Here the target is a density of 6.050 g/cm³ for Al5Co4Ni (P4/m), within 0.005 g/cm³, and the quantity we vary is the biaxial strain in the (001) plane. Calculations are done with PBE in GPAW 26.7.0. Keep in mind that calculations are available only at -3.6, -2.4, -1.2 and 0 %, so the answer has to be one of these settings.

The first run, at −1.2 %, gives 6.090 g/cm³. So far the result is too high. Recall that stretching a crystal usually lowers its density. Following that, we try 0 % next and obtain 6.048 g/cm³. This is within the tolerance, so the search stops here.